Finding the strain along [11-20] under uniaxial stress that gives TiW2MoS8 (P3m1) its wanted density

We ask at which strain along [11-20] under uniaxial stress the density of TiW2MoS8 (P3m1) reaches 6.352 g/cm³, within 0.010 g/cm³, and answer this with calculations using GFN1-xTB in tblite. Only the settings -3, -1.5, 0, +1.5 and +3 % enter the calculations, so the answer must come from among them.

The search starts at 0 %, where the result is 6.228 g/cm³. The value so far is too low. Since stretching a crystal usually lowers its density, the search moves to -1.5 %, which gives 6.288 g/cm³. The two most recent runs define a straight line that meets the target at about -3.1 %. The run at -3 %, the nearest available setting, gives 6.351 g/cm³. This meets the target of 6.352 g/cm³ within the tolerance, so no further runs are needed.